**Looking through crystals that contain aluminium for a set effective hole mass**

Which of 12 crystals that contain aluminium has an effective hole mass of 1.111 mₑ, within 0.040 mₑ? The effective hole mass is calculated with PBE+D3(BJ) in VASP, one candidate at a time. The crystal structures were relaxed beforehand with PBEsol. The minimum direct gap of every candidate is known from previous calculations. Here they are.

| candidate | structure | minimum direct gap (eV) |
|---|---|---|
| Al2GaAsP2 | Cm | 1.55 |
| AlGa4As4P | I-4m2 | 0.98 |
| Al2GaSb2As | Cm | 0.36 |
| AlGaInAs3 | Imm2 | 0.51 |
| Al4AsP3 | Cm | 1.70 |
| Al2Ga3InAs6 | P31m | 0.48 |
| AlInHgTe4 | I-4 | 1.04 |
| AlGa2As3 | P-4m2 | 0.82 |
| LaAl2BiO6 | P4/nbm | 3.23 |
| AlGa4SbAs4 | I-4m2 | 0.42 |
| LaLuAl2O6 | P4/nbm | 3.55 |
| AlIn2Sb2P | Cm | 0.35 |

In earlier results for crystals that contain aluminium, those with a larger minimum direct gap mostly had a larger effective hole mass. This rule shapes which candidate comes next.

First up is Al2GaAsP2, with a result of 0.264 mₑ. The result falls short. We turn to a crystal with a larger minimum direct gap: LaAl2BiO6, at 3.23 eV. Its result is 1.032 mₑ. By a linear estimate, the target sits at a minimum direct gap of about 3.40 eV. The best match left is LaLuAl2O6, whose minimum direct gap is 3.55 eV. The calculation gives 1.099 mₑ. This crystal matches 1.111 mₑ closely enough. The search is over.